For TiAl (P4/mmm), which pressure gives an elastic constant C44 of 126 GPa within 1 GPa? Calculations with PBEsol in VASP 6.6.1 answer this. The calculations cover 0, 2, 4, 6 and 8 GPa. No other settings are available.

The first run is at 0 GPa. It gives 120 GPa.

Run one was made at an extreme setting and came out too low. That leaves settings on one side only. 2 GPa is next, with a result of 126 GPa. The target was 126 GPa. This result is within the tolerance, so the search stops.